This brief searches 10 point defects in crystals that contain molybdenum for a change in volume per atom of 1.222 % within 0.090 %. Candidates are calculated one by one with SevenNet-l3i5+D3(BJ) in SevenNet.

The table sets out the distance to the site's neighbours of every candidate, as known from earlier calculations.

| candidate | crystal structure | defect | mean distance to neighbours (Å) |
|---|---|---|---|
| Mo4TeS7 | Pm | 25% Re | 2.485 |
| Mo2TeSe3 | Pmm2 | 16.7% As | 2.553 |
| WMoS4 | R3m | Cr-doped, cell of 24 atoms | 2.325 |
| WMo3Se5S3 | P3m1 | 20% As | 2.558 |
| WMo3Se4S4 | R3m | Br-doped, cell of 24 atoms | 2.563 |
| WMoTeSe3 | P3m1 | S-doped, cell of 24 atoms | 2.432 |
| W3MoS8 | P-6m2 | V-doped, cell of 48 atoms | 2.352 |
| MoSnS4 | P-6m2 | 11.1% In | 2.583 |
| MoSe2 | P6_3/mmc | Te-doped, cell of 24 atoms | 2.689 |
| WMoSe2S2 | P3m1 | Nb-doped, cell of 24 atoms | 2.508 |

The choice is guided by earlier results for point defects in crystals that contain molybdenum: where the distance to the site's neighbours is larger, the change in volume per atom is mostly larger too. The search starts with MoSnS4 with 11.1% In, which gives 0.185 %. The result falls short, so a larger distance to the site's neighbours is tried: Te-doped MoSe2, at 2.689 Å, gives 1.192 %. That matches the target of 1.222 % within the tolerance, so this is the crystal looked for, found after two runs.